We want to find, among 9 crystals that contain silicon, one with a minimum direct gap of 0.5 eV (within 0.1 eV). Each candidate is calculated in turn using revPBE in GPAW. All structures used here come from an earlier relaxation with LDA. Each candidate's mean atomic mass is known beforehand and shown below.

| candidate | structure | mean atomic mass (u) |
|---|---|---|
| NiSi3P4 | I-42m | 33.36 |
| HfSiN2O | Cc | 50.12 |
| Si3N4 | P6_3/m | 20.04 |
| Si5GeN8 | I-4 | 23.22 |
| Si5Sn | C2/m | 43.19 |
| SiGeN2O | Cc | 28.95 |
| ZrSiN2O | Cc | 32.66 |
| Si2GeN4 | P2_1/m | 26.40 |
| TiSiN2O | Cc | 23.99 |

Among crystals that contain silicon, the earlier results show a trend: a higher mean atomic mass mostly comes with a smaller minimum direct gap. This tells us where to look. Starting with SiGeN2O, the calculated minimum direct gap is 4.2 eV. Since the result is too high, I moved to a crystal with a higher mean atomic mass, namely Si5Sn (43.19 u), which gives 0.5 eV. With this result the crystal counts as a match for 0.5 eV, and no further candidates need to be checked.